This search concerned the biaxial strain in the (11-20) plane needed for Y2NiRu3 (R-3m) to reach a mean nearest-neighbour distance of 2.735 Å, within 0.002 Å. The mean nearest-neighbour distance was calculated with PBEsol, using VASP. The calculations were restricted to the settings 0, +1, +2 and +3 %, and no other values were accessible.

The first run, at 0 %, gave 2.742 Å.

Since the first run was at the limit of the range and gave too high a value, every remaining candidate lay on one side of it. The following run used +1 % and returned 2.731 Å. The target of 2.735 Å lay between the results for 0 % and +1 %, which were neighbouring settings, but neither result was within the tolerance. The closer of the two was +1 %, with 2.731 Å. A straight line between the two results reached the target at about +0.6 %.